The aim is to find the strain along [100] under uniaxial stress at which ZnSiN2 (Pna2_1) has a uniaxial stress of 2.6 GPa, to within 0.5 GPa. Calculations were performed with PBEsol using VASP. Results exist for the settings -1.5, -0.75, +0.75 and +1.5 % only. Intermediate settings were not computed.

At -1.5 %, the initial calculation yields -4.7 GPa. As more stretching needs more tensile stress, and the value obtained so far was too low, the search continued with -0.75 %. The result was -2.3 GPa.

On a straight line through the last two results, the target lies at approximately +0.78 %. At +0.75 %, the closest available setting, the value is 2.3 GPa. The result is close enough to 2.6 GPa, so no further runs are needed. The search took three runs.